Looking among films that contain oxygen for one with a given ionisation energy

The search covers 11 films that contain oxygen, looking for an ionisation energy of 6.316 eV within 0.100 eV, and each candidate is calculated individually with r2SCAN+rVV10 in the unnamed plane-wave code. For each candidate, the mean nearest-neighbour distance is known from previous calculations and is shown below.

| candidate | crystal structure | film | mean nearest-neighbour distance (Å) |
|---|---|---|---|
| KLaTiO4(100) | P4/nmm | 5.7 Å | 2.0874 |
| ZrTiO4(100) | Pmma | 3.9 Å | 1.8953 |
| MgVO3(010) | Cmcm | 15.2 Å | 1.8160 |
| TiO2(110) | I4_1/amd | 4.0 Å | 1.8240 |
| Ca2PtO4(100) | Pbam | 5.7 Å | 2.0664 |
| TaVO5(010) | P2_1/m | 7.5 Å | 1.7610 |
| NbAlO4(010) | Pbcn | 16.9 Å | 1.8453 |
| SrW2O6(010) | C2/m | 17.6 Å | 1.9392 |
| Ba3Lu2O6(101) | I4/mmm | 4.2 Å | 2.2282 |
| SiGeN2O(010) | Cm | 4.5 Å | 1.6739 |
| ZrGe2O6(10-11) | P-31m | 12.4 Å | 1.8675 |

For films that contain oxygen, earlier results show that the ionisation energy is mostly lower where the mean nearest-neighbour distance is larger, so the search follows that trend.

The search begins with Ba3Lu2O6(101), for which the ionisation energy is 4.230 eV. That is too low, so the next candidate should have a mean nearest-neighbour distance that is smaller: SrW2O6(010), with 1.9392 Å. It gives 6.253 eV. Since this meets the target value 6.316 eV, the search is finished.